Calculations with revTPSS in VASP 6.6.1 were run on one candidate at a time to find which of 13 crystals of four elements had a minimum direct gap of 2.436 eV, within 0.100 eV. The geometries had been relaxed with a different method, HSE06, prior to these calculations.

Values of mean atomic mass, available in advance for all candidates, are listed here.

\begin{tabular}{lrr}
\hline
candidate & structure & mean atomic mass (u) \\
\hline
ZrHfTi2O8 & Cmmm & 41 \\
LaAlCu2O4 & C2/m & 45 \\
LaAlAu2O4 & C2/m & 78 \\
MgInAgSe3 & Cm & 81 \\
CsRbPb2Br6 & P4/mmm & 111 \\
Ba2GaIn3O8 & P3 & 58 \\
ZrTi2GeO8 & Cmmm & 32 \\
Ba2ScAl3O8 & P3 & 38 \\
Ba2Al3GaO8 & P3 & 40 \\
Ba2AgSbO6 & I4/m & 60 \\
ZrTi2SiO8 & Cmmm & 29 \\
Ba2Sc3GaO8 & P3 & 43 \\
AlCdSbSe & R3m & 85 \\
\hline
\end{tabular}

The choice was guided by earlier results for crystals of four elements: in most of them, a higher mean atomic mass came with a smaller minimum direct gap. The first candidate was Ba2Al3GaO8, with a minimum direct gap of 4.194 eV. To bring the value down toward the target, LaAlAu2O4 was taken next for its higher mean atomic mass of 78 u. The result was 1.548 eV. A straight line through the last two results put the target at a mean atomic mass of about 65 u. Of the remaining candidates, Ba2AgSbO6 came nearest, with 60 u, and it gave 1.160 eV. With Ba2AgSbO6, the value went the wrong way despite the rule of thumb, so mean atomic mass was not the only factor. The search was continued. Being too low, the value called for a crystal with a lower mean atomic mass. ZrHfTi2O8, at 41 u, was chosen and gave 2.431 eV. This crystal was accepted as the one sought, which ended the search.